## Choosing the biaxial strain in the (111) plane that gives Cs2AgBiCl6 (Fm-3m) its target volume per atom

The volume per atom of Cs2AgBiCl6 (Fm-3m) is to be brought to 32.601 Å³, within 0.030 Å³, by choosing the biaxial strain in the (111) plane. Each run is a CHGNet 0.3.0 calculation in the chgnet package. Restrict the search to -3.6, -2.4, -1.2 and 0 %, since these are the only settings at which runs can be carried out.

The first run, at 0 %, gives 32.813 Å³. The value so far is too high. Since stretching a crystal usually gives it more volume, the next setting to try is −2.4 %, which gives 32.386 Å³. A linear estimate from the last two runs puts the target near −1.2 %. We take the closest setting, −1.2 %, and obtain 32.608 Å³. That is close enough to the target, so we stop here.

The runs described above are collected in the following table, in the order they were performed.

```
strain (%)  volume per atom (Å³)
0                         32.813
−2.4                      32.386
−1.2                      32.608
```